## Crystals that contain scandium: screening by minimum direct gap

Calculations with PBEsol in Quantum ESPRESSO are used to identify, among 12 crystals that contain scandium, a crystal with a minimum direct gap of 3.428 eV, within 0.100 eV. Candidates are taken one at a time.

The table below lists the formation energy of each candidate as obtained in earlier calculations.

| candidate | structure | formation energy (eV/atom) |
|---|---|---|
| Sc2GaN3 | Pm | −1.29 |
| ScAlCu2O4 | P312 | −2.24 |
| ScGaCu2O4 | P-3m1 | −1.88 |
| Sc2AlGaN4 | R3m | −1.38 |
| LiScHf2O6 | Pmm2 | −3.17 |
| Sc3AlN4 | R-3m | −1.87 |
| ScGaN2 | I4_1/amd | −1.11 |
| ScBiO3 | R3c | −2.43 |
| YScAl2N4 | Pmmm | −1.35 |
| Mg3ScGaO6 | R3m | −2.74 |
| YScTi2O7 | C2 | −3.40 |
| YScGa2N4 | P4mm | −1.00 |

Previous results for crystals that contain scandium show formation energy and minimum direct gap varying in opposite directions in most cases, those with a higher formation energy having a smaller minimum direct gap. This was used to direct the search. Starting with Sc2AlGaN4, the calculated value is 1.388 eV. Since the result is too low, Mg3ScGaO6 is chosen next for its lower formation energy of −2.74 eV/atom. Its calculated value is 2.743 eV. To raise the result, a candidate with a lower formation energy is selected: LiScHf2O6 (−3.17 eV/atom), giving 3.479 eV. Its value lies within the tolerance, and it is thus the crystal sought.